**Screening crystals that contain oxygen by density**

Goal: a density of 6.57 g/cm³, within 0.20 g/cm³, among 11 crystals that contain oxygen. Candidates are calculated singly with PBEsol in VASP 6.6.1. Each candidate comes with its mean atomic mass, which is already known:

| candidate | structure | mean atomic mass (u) |
|---|---|---|
| SrGe2PbO6 | R-3m | 53.61 |
| KLaZr2O6 | Fm-3m | 45.64 |
| HfTiO4 | P2_12_12 | 48.39 |
| Sr2ScTaO6 | R-3 | 49.71 |
| Ba2TiSnO6 | Amm2 | 53.72 |
| NbAlSe2O2 | Cmmm | 51.64 |
| Zn2PbO4 | Cmmm | 57.42 |
| Y2AlGa3In2O12 | R3 | 41.78 |
| CaMgO4 | P2_1/c | 21.40 |
| K2MgO2 | Immm | 26.90 |
| MgZnSiO4 | Cm | 25.97 |

Guide for the search: in earlier results for crystals that contain oxygen, a higher mean atomic mass mostly came with a higher density.

First comes MgZnSiO4, whose density is 3.86 g/cm³.

This is too low, so the next candidate has a higher mean atomic mass: KLaZr2O6, at 45.64 u. It gives 5.41 g/cm³.

Too low, so we move to a higher mean atomic mass. For Ba2TiSnO6, with 53.72 u, the result is 6.57 g/cm³.

The search ends with Ba2TiSnO6, whose value of 6.57 g/cm³ meets the target of 6.57 g/cm³.